We want to find the biaxial strain in the (001) plane at which GaAl3N4 (Cm) has a mean nearest-neighbour distance of 1.8960 Å, give or take 0.0008 Å. To get there we run PBEsol calculations in VASP. The settings we can run are -1.5, -1, -0.5 and 0 %, and those are the only ones available to us.

First we try -1 %. The result is 1.8889 Å. Here the physics tells us where to go: stretching a crystal usually moves its atoms apart. Our value is too low, so we step to -0.5 % and get 1.8934 Å.

From the last two runs, a linear estimate says about -0.21 %. We go to 0 %, as close as we can get, and the result is 1.8976 Å. The settings -0.5 % and 0 % are next to each other, and the target of 1.8960 Å falls between their results. Neither is close enough. The better of the two is 0 %, giving 1.8976 Å. If we join the two results with a straight line, it reaches the target at about -0.19 %.